We ask at which biaxial strain in the (0001) plane the volume per atom of ZnS (R3m) reaches 19.9 Å³, within 0.1 Å³, and answer with PBE calculations in VASP. We restrict the search to -3, -2, -1 and 0 %, since these are the only settings at which a run is possible.

At 0 %, our first run yields 20.2 Å³.
The last value is too high, and stretching a crystal usually gives it more volume. So we step to -1 %, where the calculation returns 19.9 Å³.
With this value inside the tolerance, the search is complete after two runs.